Calculations with PBE in VASP serve to find the biaxial strain in the (010) plane that brings the in-plane stress of Al2CoNi (P2/m) to -1.6 GPa, to within 0.4 GPa. Calculations are available only at -1.5, -0.75, +0.75 and +1.5 %, so the answer must be chosen from these settings.

Starting at +1.5 % gives 3.8 GPa.

It is known that more stretching needs more tensile stress. The present value is too high, so the search moves to +0.75 % and obtains 1.8 GPa.

From a linear estimate based on the last two runs, the target should lie near -0.53 %. The run at -0.75 %, the nearest available setting, gives -1.9 GPa.

The result is within the tolerance, which ends the search after three runs.